On the strain along [110] under uniaxial stress required for a given volume per atom of CaF2 (fluorite)

The question is at which strain along [110] under uniaxial stress the volume per atom of CaF2 (fluorite) reaches 13.98 Å³, within 0.01 Å³. I approached it with PBE calculations in SIESTA 5.4.2. It should be said that the calculations are restricted to -1.5, -0.75, 0, +0.75 and +1.5 %.

At +1.5 %, the calculation gives 14.10 Å³. At this point the result is too high. It is known that stretching a crystal usually gives it more volume, so the search moves to +0.75 %. This gives 14.06 Å³. Drawing a straight line through the two most recent points puts the target near −0.75 %, so the next run is at −0.75 %, the closest setting available, and it yields 13.98 Å³. This meets the target within the tolerance. The search is complete after three runs.

The full set of runs, in the order in which they were carried out, is given below.

```
strain (%)  volume per atom (Å³)
1.5                        14.10
0.75                       14.06
−0.75                      13.98
```